Matching a wanted longitudinal speed of sound within crystals of space group P-43m that contain germanium

Which of 11 crystals of space group P-43m that contain germanium has a longitudinal speed of sound of 7.3 km/s, within 0.2 km/s? The longitudinal speed of sound is calculated with PBEsol in VASP, one candidate at a time. The mean nearest-neighbour distance of each candidate is known from earlier calculations. The values are listed below.

| candidate | mean nearest-neighbour distance (Å) |
|---|---|
| Si4GeC3 | 1.99 |
| Ge5Sn3 | 2.55 |
| SiGe3C4 | 1.93 |
| Li4Al4SiGe3 | 2.56 |
| Ti4Ni4Si3Ge | 2.39 |
| Nb4Co4SiGe3 | 2.43 |
| Zr3GeO8 | 1.96 |
| Ti4NiPt3Ge4 | 2.48 |
| Si3GeC4 | 1.90 |
| Li4Al4Si3Ge | 2.56 |
| SiGe7 | 2.44 |

For crystals of space group P-43m that contain germanium, a larger mean nearest-neighbour distance mostly goes with a lower longitudinal speed of sound. The search uses this trend to pick candidates.

The first candidate is Li4Al4SiGe3. Its longitudinal speed of sound comes out at 6.6 km/s.

This lies below the target. We therefore try SiGe7, whose mean nearest-neighbour distance is smaller, at 2.44 Å. Its result is 5.3 km/s.

The calculation for SiGe7 moved away from the target. So the rule based on the mean nearest-neighbour distance does not always hold. The search proceeds. Since the result is too low, Si4GeC3 comes next. Its mean nearest-neighbour distance of 1.99 Å is smaller. The calculation gives 9.1 km/s.

This is too high. So a crystal with a larger mean nearest-neighbour distance is next: Ti4Ni4Si3Ge, with a mean nearest-neighbour distance of 2.39 Å. It gives 7.2 km/s.

This is the crystal that was sought.